**Selecting among crystals of space group Pm by maximum zone-centre phonon frequency without LO shift**

This section follows a search through 11 crystals of space group Pm for a maximum zone-centre phonon frequency without LO shift of 223.34 cm⁻¹, with a tolerance of 20.00 cm⁻¹, where each candidate was calculated in turn with MACE-MPA-0 in MACE 0.3.16. For each candidate, the volume per atom is already known from previous calculations and is shown below.

| candidate | volume per atom (Å³) |
|---|---|
| Zn3CuO4 | 12.30 |
| AlGa7Sb2As6 | 25.21 |
| Ge3Sn3N8 | 14.82 |
| Fe3Pt5 | 14.57 |
| CoNi2IrGe4 | 14.22 |
| CoNiPd2Si2Sn2 | 16.05 |
| ZnCd2HgSe4 | 28.67 |
| Mg2In2HgSi | 22.98 |
| HfTi2RuO8 | 11.33 |
| Ni3Ag3Sn2 | 16.27 |
| Co2Cu3Ag | 12.69 |

Since earlier results for crystals of space group Pm mostly pair a larger volume per atom with a lower maximum zone-centre phonon frequency without LO shift, candidates were chosen with this in mind. The first calculation, for CoNiPd2Si2Sn2, gives a maximum zone-centre phonon frequency without LO shift of 320.86 cm⁻¹. The value is too high, which points to a crystal with a larger volume per atom, and Ni3Ag3Sn2, whose volume per atom is 16.27 Å³, yields 206.42 cm⁻¹. This is the crystal the search was looking for, so no further candidates were examined.